### Adjusting share of In replaced by Al to reach a chosen band gap in ScIn3O6 (R3)

Aim: find the share of In replaced by Al at which the band gap of ScIn3O6 (R3) reaches 3.625 eV, within 0.100 eV. Calculations with PBE in GPAW answer this. These calculations start from structures relaxed with another method, PBEsol. Only the settings 0, 33.3, 66.7 and 100 % can be computed.

The first run, at 100 %, gives 5.214 eV.
Run 1 was at an end of the available range. The value was too high. The search continues on the one remaining side. Setting 33.3 % gives 2.792 eV.
A straight line through the last two runs reaches the target at about 56 %. The nearest available setting is 66.7 %. It gives 3.568 eV.
The result is close enough to the target. No further run is needed.